Search over 11 crystals that contain antimony for a degree of spin polarisation near the Fermi level of 100.55 %, within 3.00 %. Method: PBEsol. Program: GPAW. One candidate per run.

From earlier calculations, the candidates have the following values of volume per atom.

```
candidate,volume per atom (Å³)
MnIrSb (half-Heusler),18.2
BaNbMnSb2 (I-4m2),25.5
Ba2VSbO6 (P4/mmm),13.3
CrNiSb (half-Heusler),16.2
FeSbTe2S2 (P-6m2),21.5
Pt2Re2SnSb (R3m),19.2
TiFeSb (half-Heusler),16.9
SrMn2Sb2 (P-3m1),24.6
CrFeSb2 (P-3m1),17.7
Mn2Pt2SnSb (R3m),19.1
Fe2BiSbO6 (R3),11.7
```

For crystals that contain antimony, earlier results indicate that the degree of spin polarisation near the Fermi level is mostly lower where the volume per atom is larger. The search uses this to decide which candidate to try.

Starting with TiFeSb gives a degree of spin polarisation near the Fermi level of 65.55 %.

That is too low. So the next candidate has a smaller volume per atom: Ba2VSbO6, with 13.3 Å³. It gives 76.88 %.

Too low. Next is a crystal with a smaller volume per atom, Fe2BiSbO6 at 11.7 Å³. Result: 99.79 %.

This is the crystal searched for. The search ends.